Calculations (MACE-MPA-0, MACE 0.3.16) are used to find at which pressure the change in volume per atom of AlAgSe2 (I-42d) equals -1.9 %, to within 0.1 %. Only the settings 0.5, 1, 1.5 and 2 GPa are available for calculation.

Starting at 1.5 GPa, a value of -2.8 % is found. Too low, but one run does not show which way to go. At 1 GPa, -1.9 % is obtained. This falls within the tolerance, so no further settings were tried.